## Finding a crystal with a set band gap among crystals of 5 elements

This brief looks among 17 crystals of 5 elements for one with a band gap of 2.879 eV, with a tolerance of 0.100 eV. Runs use PBEsol in SIESTA 5.4.2, one candidate at a time.

For guidance, here is the mean atomic mass of each candidate, known beforehand.

```
candidate       structure  mean atomic mass (u)
SrLaTaZnO6          F-43m                  56.9
Li4Zn2SiGeO8           Pm                  24.2
ZrSnTeSeS2             Cc                  80.1
AlIn5SbAs4P            Pm                  87.8
SnH5CI3N2            Amm2                  45.4
BaYFeCuO5            P4mm                  47.3
Ca2MgCdI2N2          Cmm2                  62.3
Al2Ga3Sb2As2P          Cm                  68.7
Sc2GaInSiO8            Cm                  33.1
CsRbInAgI6          F-43m                 120.2
KCaCO3F             P-6m2                  22.6
TiPdPt2Si3Ge           Pm                  87.7
ZnCu2SiSe3S            P1                  61.2
Na2Li2AgBr2Cl3       Imm2                  43.4
ZrHfTi2Nb2N6           C2                  52.9
Mg5ZnHg2Se4S4        Imm2                  64.5
Al2GaInB2Sb6           C2                  82.6
```

Among crystals of 5 elements, a higher mean atomic mass has mostly gone with a smaller band gap in earlier results. This guides which candidate I try next.

1. The search begins with Al2GaInB2Sb6, with a band gap of 0.000 eV.
2. The result is below the target. Next is Sc2GaInSiO8, whose mean atomic mass is lower at 33.1 u. It gives 2.854 eV.

This crystal fits the requirement. Search complete.